**Finding the right thickness of a film with (111) faces for a chosen electron affinity in Li2S (antifluorite)**

Calculations with PBEsol, run in PySCF, are used here to find the thickness of a film with (111) faces that brings the electron affinity of Li2S (antifluorite) to 0.94 eV within 0.01 eV. Runs are possible at 6.6, 9.9, 13.1 and 16.4 Å, and at no other settings.

Starting at 9.9 Å, the calculation gives 1.02 eV. That is too high, and one run does not show which way to go, so a second run is made at 16.4 Å. It gives 0.94 eV. This lands close enough to the target of 0.94 eV, and the search stops there.